Volume per atom of Fe5Co4Ni (R-3m) as a function of biaxial strain in the (0001) plane

To locate the biaxial strain in the (0001) plane that brings the volume per atom of Fe5Co4Ni (R-3m) to 11.655 Å³ (tolerance 0.020 Å³), we carried out a series of EAM calculations with LAMMPS. Calculations are available only at the following settings: 0, +0.75, +1.5 and +2.25 %.

The first run, at 0 %, gives 11.402 Å³.

It is known that stretching a crystal usually gives it more volume. As the value so far was too low, the search moved to +0.75 %, where the result was 11.529 Å³.

A linear estimate from the last two results places the target near +1.49 %. At the closest available setting, +1.5 %, we obtain 11.659 Å³.

The result is within the tolerance, so no further runs were required.

For reference, all calculations are collected below in the sequence in which they were carried out.

```
strain (%)  volume per atom (Å³)
0                         11.402
0.75                      11.529
1.5                       11.659
```